This search covers 11 crystals that contain oxygen. The target is a volume per atom of 12.052 Å³, within 0.100 Å³, calculated with SevenNet-0 in SevenNet 0.13.0 for one candidate at a time. For all candidates the mean atomic mass is known in advance, as listed here.

```
candidate	mean atomic mass (u)
NaLuO2 (I4_1/amd)	57.49
CaZnSi2O6 (C2/c)	25.76
LaLuAl2O6 (Pmma)	46.38
YGaO3 (R3c)	41.33
KLaHf2O6 (Imm2)	63.10
BaSrZr2O6 (I-42m)	50.34
Nb2GeO6 (P-3m1)	39.38
YGa2InO6 (R32)	43.92
LuScO3 (P3m1)	53.58
ZnSnO3 (I4/mcm)	46.42
NbVAg2O6 (Fm-3m)	45.56
```

Earlier results for crystals that contain oxygen show that those with a higher mean atomic mass mostly have a larger volume per atom. This guides the choice of candidates.

1. Starting with ZnSnO3, the result is 12.238 Å³.
2. The result exceeds the target, so the search turns to a lower mean atomic mass. With NbVAg2O6, whose mean atomic mass is 45.56 u, the value is 12.070 Å³.

This crystal fulfils the requirement. No further candidates are examined.